For BN (wurtzite), the question is which pressure yields a mean nearest-neighbour distance of 1.544 Å, within 0.001 Å. The answer is sought through GFN1-xTB calculations performed with tblite. Results can be obtained at 0, 4, 8 and 16 GPa. Intermediate or additional settings are not available.

The search begins at 0 GPa, which gives 1.564 Å. At this stage the result is too high. It is known that pressure usually brings the atoms closer together. The search therefore moves to 4 GPa, where the value is 1.559 Å. A straight line through the last two runs reaches the target at about 16.0 GPa. The nearest available setting, 16 GPa, gives 1.545 Å. The target is thereby reached within the tolerance, which ends the search after a total of three runs.

The complete record of runs, in the order in which they were made, is as follows.

| pressure (GPa) | mean nearest-neighbour distance (Å) |
|---|---|
| 0 | 1.564 |
| 4 | 1.559 |
| 16 | 1.545 |